The question is which biaxial strain in its plane gives MoTeSe (single layer) an electron affinity of 4.13 eV, with a tolerance of 0.02 eV. Runs with r2SCAN in VASP 6.6.1 settle it. The calculations cover only the settings 0, +1.2, +2.4 and +3.6 %.

We begin at 0 % and obtain 3.98 eV. With the first run at the outermost setting and its value too low, all remaining settings lie on a single side. The calculation therefore continues with +1.2 %, which yields 4.13 eV. The value falls within the tolerance, which concludes the search.